GaB3P2N2 (Cm): the biaxial strain in the (001) plane that gives a chosen mean nearest-neighbour distance

At which biaxial strain in the (001) plane does the mean nearest-neighbour distance of GaB3P2N2 (Cm) reach 1.6666 Å, within 0.0010 Å? Calculations with PBE+D3(BJ) in the unnamed code answer this. Calculations can be done at -2, -1, 0, +1 and +2 % and at no other setting.

The search begins at 0 %, with a result of 1.6744 Å. It is known that stretching a crystal usually moves its atoms apart. With the current value too high, the search continues at -2 %, which yields 1.6648 Å. The target is bracketed by the runs at -2 % and 0 %. A run at -1 %, in between, gives 1.6696 Å. The results for the adjacent settings -2 % and -1 % enclose 1.6666 Å, yet each lies outside the tolerance. The closest result belongs to -2 % and amounts to 1.6648 Å. Joining the two results by a straight line gives an estimate of about -1.6 % for the target.